### Selecting among crystals of space group Cm by effective electron mass

The search covers 12 crystals of space group Cm and stops at one whose effective electron mass is 0.496 mₑ, within 0.020 mₑ. Calculations use LDA in GPAW 26.7.0, one candidate per run.

Earlier calculations provide the band gap for the candidates as follows.

| candidate | band gap (eV) |
|---|---|
| TiZnTeO6 | 1.58 |
| Li3Al2GaO6 | 1.44 |
| K4I2BrCl | 3.79 |
| Zn5CdTeSe3S2 | 0.61 |
| Zn3CdO4 | 0.31 |
| AlGa4As5 | 0.74 |
| WMoTe2S2 | 0.89 |
| AlGa2In2As5 | 0.32 |
| LaYO3 | 3.23 |
| Al3Ga4As7 | 1.06 |
| B4PN3 | 0.97 |
| Zn6Te3SeS2 | 0.94 |

In crystals of space group Cm, the effective electron mass is mostly larger when the band gap is larger, as earlier results show. The search uses this trend to pick candidates. The search starts with Zn5CdTeSe3S2, which gives 0.103 mₑ. The result is too low, so the next candidate has a larger band gap: TiZnTeO6, with 1.58 eV. It gives 0.493 mₑ. That is within the tolerance, which ends the search with this crystal.